Picking a crystal from films with (100) faces that contain oxygen by its electron affinity

We search 10 films with (100) faces that contain oxygen for an electron affinity of 2.864 eV, within 0.100 eV, running PBE in VASP for one candidate at a time.

We start from the mean nearest-neighbour distance of each candidate, known from earlier calculations:

| candidate | crystal structure | film | mean nearest-neighbour distance (Å) |
|---|---|---|---|
| MgTaNbO6(100) | P4_2nm | 7.2 Å | 1.919 |
| YTaO4(100) | I-4m2 | 6.0 Å | 1.984 |
| Mg2Zn3O5(100) | C2/m | 13.6 Å | 2.084 |
| LuYV2O8(100) | I-4m2 | 7.1 Å | 1.801 |
| LaLuO3(100) | Pnma | 6.0 Å | 2.157 |
| Mg2ZnO3(100) | C2/m | 6.4 Å | 2.122 |
| GaPO4(100) | I-4 | 10.0 Å | 1.595 |
| Ga2O3(100) | – | 12 Å, Ga at the surface | 1.888 |
| GeSnO4(100) | P-42_1m | 9.3 Å | 1.915 |
| MgSiO3(100) | C2/m | 5.2 Å | 1.781 |

Among films with (100) faces that contain oxygen, a larger mean nearest-neighbour distance has mostly gone with a smaller electron affinity in earlier results, and this guides which candidate we try. First up is MgSiO3(100), which gives 3.562 eV. The last value is too high. A larger mean nearest-neighbour distance points to Ga2O3(100), at 1.888 Å, which gives 5.053 eV. Ga2O3(100) does not follow the rule of thumb: its result lies further from the target. Other things besides the mean nearest-neighbour distance matter, and the search continues. Since the value is too high, the next choice is LaLuO3(100), whose mean nearest-neighbour distance of 2.157 Å is larger. It yields 2.205 eV. The linear estimate from the last two results points to a mean nearest-neighbour distance near 2.095 Å. The nearest remaining crystal is Mg2Zn3O5(100) (2.084 Å), which gives 3.916 eV. Drawing a straight line through the two latest results gives a mean nearest-neighbour distance of about 2.129 Å. We take Mg2ZnO3(100), at 2.122 Å the closest of those left, and get 2.876 eV. That matches the target within the tolerance. This crystal is the one we were looking for.